The task is to find the pressure at which Si3N4 (I-43d) has a density of 3.454 g/cm³, to within 0.007 g/cm³. The calculations use MACE-MPA-0 in MACE 0.3.16. The available settings are 0, 3, 6 and 12 GPa, and no others can be used for a run.

At 6 GPa, the starting point, the result is 3.490 g/cm³. The current value is too high, and since pressure raises the density, we choose 3 GPa for the next run. It yields 3.452 g/cm³. Since this lies within the tolerance, we stop here. To hit 3.454 g/cm³ exactly, interpolation between the runs suggests about 3.16 GPa.